### Finding the share of Ni replaced by Pd that gives Cs2Ni3Se4 (Fmmm) a chosen density

The share of Ni replaced by Pd is varied for Cs2Ni3Se4 (Fmmm). The aim is a density of 4.95 g/cm³, with a tolerance of 0.03 g/cm³. VASP computes each run with PBE. The search is limited to the settings 0, 33.3, 66.7 and 100 %.

First run: at 100 %, the value is 5.35 g/cm³. An extreme setting was tried first. The value there is too high. Only one direction is left open. Setting 33.3 % is run next. It yields 5.05 g/cm³. The linear estimate from the last two runs is about 11 %. We run the nearest setting, 0 %. The result is 4.90 g/cm³. Setting 0 % and setting 33.3 % sit next to each other. Their results enclose 4.95 g/cm³. Neither is within the tolerance. We report 0 %, which gives 4.90 g/cm³. The target would be reached at about 11 % by linear interpolation.